Finding the share of Zr replaced by Hf at which BaZrS3 (Pnma) reaches a target lattice parameter a

Question: at which share of Zr replaced by Hf does the lattice parameter a of BaZrS3 (Pnma) reach 7.0199 Å, within 0.0030 Å? Calculations with PET-OMAD-S in UPET answer it. Runs are possible only at 0, 25, 50, 75 and 100 %.

The first run, at 100 %, gives 7.0108 Å. The first run sits at an end of the available range, and its value is too low. This leaves settings on one side only. The next run uses 75 % and gives 7.0261 Å. 75 % and 100 % sit next to each other in the list of settings. Their results enclose 7.0199 Å, but each misses it by more than the tolerance. The search stops here with 75 % as the closest, at 7.0261 Å. A straight line between the two points crosses the target near 85 %.